## Tuning the density of Pd (fcc) by pressure

For Pd (fcc), the pressure is sought at which the density equals 12.2 g/cm³ to within 0.1 g/cm³. The runs are done with PBE in GPAW. Runs are available only at 0, 5, 10 and 20 GPa.

Starting at 0 GPa gives a value of 11.6 g/cm³. So far the value was too low. The next setting, 5 GPa, lies on the side indicated by the fact that pressure raises the density. Its result was 11.9 g/cm³. A straight line through the last two runs reaches the target at about 10.0 GPa. The nearest available setting, 10 GPa, gives 12.2 g/cm³. The target of 12.2 g/cm³ is met within the tolerance, and the search is complete.